In this example we search among 13 crystals of space group P4/mmm. The goal is a density of 8.32 g/cm³, within 0.40 g/cm³. We run PBEsol calculations in VASP 6.6.1, one candidate after another. Before starting, look at the mean atomic mass. The table gives it for all candidates.

```
candidate   mean atomic mass (u)
CaLi2HfSn4                  88.4
La8Te3SO8                   82.7
MgTaPt2                    148.9
Al5InN6                     27.8
CuIr                       127.9
Te                         127.6
LuGa5Co                     83.2
Ga2FePt                     97.6
Sc3AlCu2                    48.2
Ba3HfPb2O9                  76.6
LuTaGe2O6                   59.7
Ba2CeZrO6                   60.2
CaZr2PbO6                   52.6
```

Earlier results for crystals of space group P4/mmm show a trend. Those with a higher mean atomic mass mostly have a higher density. We use this to guide our choice. Our first choice is CuIr. For it we obtain 16.45 g/cm³. The result is above what we want. We turn to CaZr2PbO6, which has a lower mean atomic mass of 52.6 u. Its calculation gives 6.24 g/cm³. A linear estimate from the last two results places the target near a mean atomic mass of 67.9 u. The closest remaining candidate is Ba2CeZrO6, at 60.2 u, giving 6.26 g/cm³. This result is too low. So we pick a crystal with a higher mean atomic mass. We choose Ba3HfPb2O9, whose mean atomic mass is 76.6 u. It gives 8.39 g/cm³. That is a match. The crystal meets the target of 8.32 g/cm³, and the search ends after four runs.